The question here is at which thickness of a film with (100) faces the surface energy of NbAs2 (C2/m) reaches 1.024 J/m², within 0.020 J/m². We answer it with PBE calculations in Quantum ESPRESSO. The available settings are limited to 4.1, 8.2, 12.3 and 16.4 Å.

We start at 16.4 Å and get 1.415 J/m². The value from the first run, made at one end of the range of settings, is too high. The remaining candidates all lie on one side of it. Taking 12.3 Å next, we get 1.407 J/m². The step was in the right direction, so we keep going and run at 8.2 Å. The result is 1.368 J/m². That moved toward the target without reaching it. The next run is further on, at 4.1 Å, and gives 1.012 J/m². That is within the tolerance, so the search ends here.